Which of 11 crystals of three elements has a minimum direct gap of 8.66 eV, within 0.30 eV? To find out, we calculate the minimum direct gap with r2SCAN-L in VASP, one candidate at a time. The crystal structures were relaxed beforehand with HSE06, a different method from the one used for these values.

To guide the search, the mean atomic mass of each candidate is listed below:

```
candidate  structure  mean atomic mass (u)
AgBF4           Cmcm                  32.4
AlWO4           C2/m                  45.8
NaBF4           Cmcm                  18.3
Ge4Te3Se          Cm                  94.0
LiBF4           Cmcm                  15.6
LuSiO           R-3m                  73.0
HfTi3O8         Immm                  37.5
AlAgTe2        I-42d                  97.5
SrGeF6         Fm-3m                  34.3
GaInP2          P3m1                  61.6
LiNbO3           R3c                  29.6
```

Previous results give us a rule of thumb for crystals of three elements. When their mean atomic mass is higher, their minimum direct gap is mostly smaller, and this guides the choice. AgBF4 goes first, and its minimum direct gap comes out at 3.51 eV. That falls short of the target, which points to a lower mean atomic mass. The choice is NaBF4, with a mean atomic mass of 18.3 u, and it comes out at 8.56 eV. This crystal fits the target of 8.66 eV, and the search ends here.